So here's the problem: of 13 crystals that contain scandium, which one has a band gap of 2.782 eV, to within 0.100 eV? We'll compute the band gap one candidate at a time, with rSCAN in VASP. One thing to keep in mind: the structures were relaxed beforehand with a different method, PBE.

The mean atomic mass of every candidate is known in advance, so here it is.

```
candidate,structure,mean atomic mass (u)
ScAlP2,R3m,33.5
ScBiO3,P3m1,60.4
ScAlSb2,R3m,78.9
ScAlAs2,R3m,55.4
ScN,rock salt,29.5
ScInO3,R3c,41.6
ScGaCu2O4,P-3m1,38.2
Sc2AlGaB2N6,Cm,24.4
ScAlN2,P-3m1,25.0
ScAlBi2,R3m,122.5
ScBN2,R3m,20.9
ScPdIr,Imma,114.5
ScAlBi2,R-3m,122.5
```

Earlier results for crystals that contain scandium show that those with a higher mean atomic mass mostly have a smaller band gap. That gives us a way to choose the next candidate.

For the first run we take ScAlAs2 and get 1.618 eV. The result is below the target, so we pick a crystal with a lower mean atomic mass, namely ScBN2 at 20.9 u, and get 2.845 eV. This is close enough to the target of 2.782 eV, so the search can stop with this crystal.